This search goes through 10 films that contain lead to find an ionisation energy of 6.2 eV, within 0.1 eV. One candidate is calculated at a time, using r2SCAN in VASP 6.6.1.

For each candidate, the band gap is already known from previous calculations. The table lists these values.

```
candidate        crystal structure    film  band gap (eV)
PbSe2(100)                  I4/mcm  12.8 Å           0.28
TlPbI3(110)                   Cmcm   8.7 Å           2.90
AgPbAsS3(001)               P2_1/c   3.6 Å           1.73
MgPb2Te2Se(110)               I4mm  12.6 Å           0.92
ZnPbSeS(10-10)              P6_3mc   3.4 Å           1.76
SnPbTe2(110)                P4/mmm   6.4 Å           1.01
Pb5Se2S3(010)                 Immm  12.2 Å           1.56
CdPb2S3(100)                  Immm   8.0 Å           1.65
PbClF(11-20)              P6_3/mmc   6.4 Å           3.77
MgPb3S4(10-10)                R-3m   5.8 Å           0.49
```

Previous results for films that contain lead suggest a link: a larger band gap mostly comes with a higher ionisation energy. The choice of candidates follows this.

1. The first calculation, for PbSe2(100), gives 4.9 eV.
2. Too low. The search moves to a larger band gap and takes ZnPbSeS(10-10) (1.76 eV). Its result is 5.4 eV.
3. Since the value is too low, TlPbI3(110) is chosen next for its larger band gap, 2.90 eV. It gives 6.2 eV.

This crystal meets the target, which ends the search after three runs.